Finding the strain along [010] under uniaxial stress that gives Pd2Pt2SiGe (Cm) a target transverse strain

At which strain along [010] under uniaxial stress does the transverse strain of Pd2Pt2SiGe (Cm) reach −1.007 %, within 0.100 %? You answer this with r2SCAN calculations in the unnamed code. You can run the calculation only at -2.4, -1.2, +1.2 and +2.4 %.

You start at −1.2 % and obtain 0.521 %. So far the result is too high. We know that a crystal that is stretched in one direction usually shrinks across it. This tells us which side to search, and the next run uses +1.2 %, which gives −0.497 %. The last two runs, joined by a straight line, suggest about +2.4 %. The closest available choice is +2.4 %, and it yields −0.989 %. That meets the target within the tolerance. The search ends here, after three runs.